Here we look for a crystal among 8 crystals of three elements with a minimum direct gap of 2.2 eV, within 0.1 eV, calculating the minimum direct gap with B3LYP in the unnamed plane-wave code candidate by candidate. The mean atomic mass of each candidate is already known and listed below.

| candidate | structure | mean atomic mass (u) |
|---|---|---|
| AgGaS2 | P3m1 | 60.4 |
| CuScO2 | R-3m | 35.1 |
| LuSiO | R-3m | 73.0 |
| AlAuTe2 | I-42d | 119.8 |
| LiScO2 | R-3m | 21.0 |
| ScAgS2 | P3m1 | 54.2 |
| AlAgS2 | P3m1 | 49.7 |
| ScAgO2 | R-3m | 46.2 |

Among crystals of three elements, a higher mean atomic mass has mostly gone with a smaller minimum direct gap in earlier results. That is a useful guide for picking the next candidate.

The first candidate is CuScO2, and its minimum direct gap comes out as 4.1 eV. That is too high, so the next candidate has a higher mean atomic mass: LuSiO, with 73.0 u. It gives 2.1 eV. That matches 2.2 eV within the tolerance, so this crystal is the one sought, found after two runs.